## The lattice parameter c of ScAlN2 (P3m1) as a function of pressure

The question is this. At which pressure does the lattice parameter c of ScAlN2 (P3m1) reach 5.1991 Å, within 0.0070 Å? We answer it with calculations using PET-OMat-S in UPET. Only a fixed set of settings can be run: 0, 3, 6 and 9 GPa.

We start at 6 GPa. The result is 5.1077 Å.

Here the result is too low. Since pressure usually shortens the lattice parameters, we can tell where to look rather than guess. The next run uses 3 GPa, and it yields 5.1546 Å.

A straight line through the last two runs reaches the target at about 0.2 GPa. The nearest available setting is 0 GPa, which gives 5.2014 Å.

That value is near enough to the target, so we stop after three runs.